At which pressure does the lattice parameter c of ScTiN2 (P4/mmm) come to 4.307 Å, within a tolerance of 0.005 Å? Calculations with PBEsol, carried out in VASP, are used to answer this. Runs were possible at 0, 5, 10 and 15 GPa only, and the discussion below is confined to these settings.

Beginning at 5 GPa, the first run returns 4.293 Å.

At 0 GPa, the calculation gives 4.320 Å. This setting was selected because the preceding value was too low and because pressure usually shortens the lattice parameters.

The search ends without a setting that meets the tolerance. The settings 0 GPa and 5 GPa are adjacent, and their results enclose the target of 4.307 Å, but both lie outside the permitted deviation. The closest result is that of 0 GPa, namely 4.320 Å. Interpolating linearly between the two gives an estimate of about 2.4 GPa.